Selection from crystals of two elements by shear modulus

We search 10 crystals of two elements for one with a shear modulus of 27.8 GPa to within 6.0 GPa, computing each candidate in turn with PET-OMAD-S in UPET 0.3.1. Below, each candidate is given with its mean nearest-neighbour distance from prior calculations.

```
candidate           mean nearest-neighbour distance (Å)
Ag9Au5 (P3m1)                                    2.8537
CoB (Pnma)                                       1.9486
Li5Hg (P-6m2)                                    2.9432
WS3 (ReO3 type)                                  2.3201
Li3Ag (Cu3Au type)                               2.8492
PdIr (Pmmm)                                      2.6847
ScAl (CsCl type)                                 2.8961
ZnCu (CsCl type)                                 2.5194
VPt (P4/mmm)                                     2.6677
PbTe (rock salt)                                 3.2202
```

The choice of the next candidate follows a trend seen in earlier results for crystals of two elements: a larger mean nearest-neighbour distance mostly accompanies a lower shear modulus. We start with Li5Hg, which gives 5.5 GPa. The value is too low. Next comes Li3Ag, with a smaller mean nearest-neighbour distance of 2.8492 Å, giving 10.8 GPa. Drawing a straight line through the last two results suggests a mean nearest-neighbour distance near 2.5477 Å. The nearest remaining candidate is ZnCu (2.5194 Å), giving 31.1 GPa. With the target of 27.8 GPa met, this crystal is the one sought, found after three runs.